The question is at which biaxial strain in the (001) plane the volume per atom of CsCl (rock salt) reaches 42.37 Å³, within 0.10 Å³. We answer it with PET-OMAD-S calculations in UPET. We can only run the calculation at a fixed set of settings, namely -2, -1, 0, +1 and +2 %.

Our first setting is 0 %, and it gives 40.87 Å³. The current value is too low. It is known that stretching a crystal usually gives it more volume. Following that, the next setting is +2 %, with a result of 42.32 Å³. That meets the target of 42.37 Å³ within the tolerance. The search took two runs in total.